Looking among crystals of three elements for a set minimum direct gap

The search covers 13 crystals of three elements, looking for a minimum direct gap of 4.4 eV give or take 0.2 eV. Each candidate is calculated in turn, with PBE0@PBE in GPAW. The structures had been relaxed beforehand with PBEsol. Known in advance for every candidate is its mean atomic mass, given here.

| candidate | mean atomic mass (u) |
|---|---|
| Y3GaO6 (Cmc2_1) | 43 |
| Zn4Ga2O7 (P6_3/mmc) | 39 |
| Al2AsN (Cm) | 36 |
| SiGeO4 (I-4m2) | 27 |
| ZrHfSe4 (Pc) | 98 |
| Ga3As2P (P6_3mc) | 65 |
| Si4SnC5 (I-4) | 29 |
| Li4SO (P-43m) | 13 |
| AlGa5As6 (Cm) | 69 |
| KNbO3 (cubic perovskite) | 36 |
| AlPO4 (P3_121) | 20 |
| Al3In2As5 (C2) | 69 |
| Al3AsP2 (P3m1) | 36 |

For crystals of three elements, earlier results link a higher mean atomic mass with a smaller minimum direct gap in most cases. That trend steers the choice of candidate. For Al2AsN, the first candidate, the minimum direct gap is 3.2 eV. Below the target, so the search moves to a lower mean atomic mass. AlPO4, with 20 u, gives 8.5 eV. A straight line through the last two results puts the target at a mean atomic mass of about 32 u. Of those left, Si4SnC5 comes nearest (29 u) and gives 3.6 eV. Linear estimate from the last two results: a mean atomic mass of about 28 u. The closest remaining candidate is SiGeO4, at 27 u. It gives 6.8 eV. The search ended without a match. The results so far and the rule guiding the search put the mean atomic mass of the wanted crystal between 27 u and 29 u. No untried candidate falls in that range. The closest result was that of Si4SnC5, at 3.6 eV.